Among 9 crystals of space group P3m1, we looked for one with a maximum zone-centre phonon frequency without LO shift of 609.30 cm⁻¹, allowing 20.00 cm⁻¹, and evaluated the candidates one by one with PET-OMat-S+D3(BJ) in UPET.

The bulk modulus of every candidate is available from earlier calculations and is collected here.

```
candidate    bulk modulus (GPa)
Zn2BeS3                   81.62
Hg2SeS                    51.34
Al3Ga5Te8                 20.26
LuCuIN                    80.20
HfSiC2                   170.77
Zn2HgTe3                  44.30
Zn3Te2Se                  52.14
Ga2In2TeSe3               28.29
YScAlN3                  199.13
```

In earlier results for crystals of space group P3m1, the maximum zone-centre phonon frequency without LO shift was mostly higher where the bulk modulus was higher. The search uses this as a guide.

For Ga2In2TeSe3, the first candidate, the maximum zone-centre phonon frequency without LO shift is 253.44 cm⁻¹. The value is below the target, and the next candidate therefore has a higher bulk modulus. For Zn2BeS3, with 81.62 GPa, the result is 596.09 cm⁻¹. This is within the tolerance, so the crystal sought has been found after two runs.